### Transverse speed of sound search among crystals that contain cadmium

Search among 13 crystals that contain cadmium for a transverse speed of sound of 1.57 km/s (tolerance 0.05 km/s). Each candidate run separately, PET-OMAD-S in UPET.

Candidates with their volume per atom, as calculated before:

```
candidate,structure,volume per atom (Å³)
ZnCd6Te6Se,Cm,32.39
Cd5Te2SeS2,I-4m2,28.96
CdCO3,R-3c,11.43
ZnCd2Te2Se,P3m1,30.10
Zn3CdS4,P-43m,20.51
MgIn4CdTe8,F-43m,32.47
Zn2Cd4Te4SeS,C2,29.33
MgCd6Te6Se,Cm,33.18
Zn3Cd2TeS4,R3m,22.86
Mg7CdSi4,P-43m,21.03
Ca3CdHg2,P-3m1,26.00
Cd3Hg3SeS5,P3m1,25.58
CdSnPbSe3,P3m1,25.60
```

Earlier results for crystals that contain cadmium show that a larger volume per atom mostly goes with a lower transverse speed of sound. This guides the choice of candidates here.

The first candidate, Cd5Te2SeS2, gives 1.65 km/s. Too high, so the search moves to a larger volume per atom. Zn2Cd4Te4SeS, with 29.33 Å³, gives 1.69 km/s. Zn2Cd4Te4SeS moved the result away from the target, against the rule of thumb. Volume per atom does not decide alone. Search continues. To bring the value down I chose ZnCd2Te2Se, with a larger volume per atom (30.10 Å³). It gives 1.67 km/s. Above target. The next candidate, ZnCd6Te6Se, has a larger volume per atom of 32.39 Å³ and returns 1.60 km/s. Accepted as the crystal looked for. Total: four runs.